To find out which pressure brought the mean nearest-neighbour distance of Na4PNF2 (P3m1) to 2.1711 Å (within 0.0050 Å), I did a series of calculations in SevenNet 0.13.0 with SevenNet-l3i5. The calculations could only be run at 0, 3, 6 and 9 GPa.

The starting point was 0 GPa, and the run there gave 2.2149 Å. The result so far was too high, and pressure usually brings the atoms closer together. That pointed to 6 GPa as the next setting, which gave 2.1407 Å. From a linear estimate based on the last two runs, the target lay at about 3.5 GPa. I used 3 GPa, the nearest setting available, and got 2.1737 Å. Since that was close enough to 2.1711 Å, no further runs were needed.